**Dependence of the lattice parameter a of NbAl6W (P4/mmm) on pressure**

The target is a lattice parameter a of 3.7030 Å ± 0.0060 Å for NbAl6W (P4/mmm). The pressure is varied, and each setting is evaluated with r2SCAN+SOC in the unnamed code. Calculations are available only at 0, 4, 8, 12 and 16 GPa.

Starting at 0 GPa gave 3.8200 Å.
Because pressure usually shortens the lattice parameters, a result that is too high indicates on which side the next setting lies. 8 GPa was therefore run, giving 3.7573 Å.
A linear estimate from the last two results places the target near 14.9 GPa. The closest available setting is 16 GPa, which gave 3.7050 Å.
With this result inside the tolerance, the search was concluded after three runs.